For ZnHgS2 (Cm), the mean nearest-neighbour distance should reach 2.380 Å, within 0.001 Å. The biaxial strain in the (010) plane needed is found with PBEsol+D3(BJ) in SIESTA 5.4.2. The choice is limited to -1.5, -0.75, 0, +0.75 and +1.5 %, since runs are possible only there.

At 0 %, the first run gives 2.386 Å.

−1.5 % comes next and gives 2.375 Å. It was chosen because the value so far is too high and stretching a crystal usually moves its atoms apart.

By a straight line through the last two points the target lies at about −0.82 %. The run at −0.75 %, nearest to it, gives 2.380 Å.

This meets the target of 2.380 Å within the tolerance after three runs.

For reference, the runs are listed below in the order they were made.

| strain (%) | mean nearest-neighbour distance (Å) |
|---|---|
| 0 | 2.386 |
| −1.5 | 2.375 |
| −0.75 | 2.380 |